Using HSE06 in VASP 6.6.1, we calculate the band gap of 11 crystals of space group R-3m one by one until a value of 0.71 eV, within 0.10 eV, turns up. The geometries were taken from an earlier relaxation with PBEsol.

Below, each candidate appears with its mean atomic mass, which is already known.

```
candidate,mean atomic mass (u)
Ge3Sn3N8,49.01
Ba2CuIO2,82.85
SrCa2P2O8,27.52
Pb7Se3S4,129.68
Ba2CuClO2,67.61
AgAu,152.42
Ba2PBr,96.38
LaSiO,61.00
Ba2PI,108.13
Ba2PCl,85.27
LaAuO2,91.97
```

Earlier results for crystals of space group R-3m show that those with a higher mean atomic mass mostly have a smaller band gap. We use this to guide the choice.

Candidate one: Ge3Sn3N8. Result: 2.11 eV.

The value is above the target. A higher mean atomic mass is therefore sought, and Ba2CuClO2 (67.61 u) is calculated next, giving 3.93 eV.

Ba2CuClO2 does not follow the rule of thumb: its result lies further from the target. Other things besides the mean atomic mass matter, and the search continues. Since the value is above the target, Pb7Se3S4 is chosen for its higher mean atomic mass (129.68 u). Result: 0.71 eV.

The result is close enough to 0.71 eV, so we have found the crystal we were after.